Tuning the lattice parameter b of Cu3Rh (Cmme) by pressure

For Cu3Rh (Cmme), the pressure is varied until the lattice parameter b comes to 4.334 Å within 0.003 Å. Method: PET-OMat-S, program: UPET. The available settings are limited to 0, 2, 4 and 6 GPa.

The first run is made at 0 GPa. Result: 4.390 Å. Result so far: too high. It is known that pressure usually shortens the lattice parameters. Accordingly, 2 GPa was run next and gave 4.370 Å. By a straight line through the two latest results, the target lies at about 5.6 GPa. The run at 6 GPa, nearest to it, gives 4.333 Å. This falls within the tolerance, so no further settings were tried.